Here the goal is a maximum zone-centre phonon frequency without LO shift of 226 cm⁻¹ for NiICl (R3m), within 1 cm⁻¹, and the setting to vary is pressure. All runs use PBE+D3(BJ) in VASP. As for the grid, it covers 0, 1, 2 and 4 GPa and nothing in between, since no other settings could be run.

At 0 GPa, the first calculation comes out at 223 cm⁻¹.

With the first run at the end of the range already too low, the search could only move one way. Running 1 GPa gave 226 cm⁻¹. That matches 226 cm⁻¹ within tolerance, so the search is done.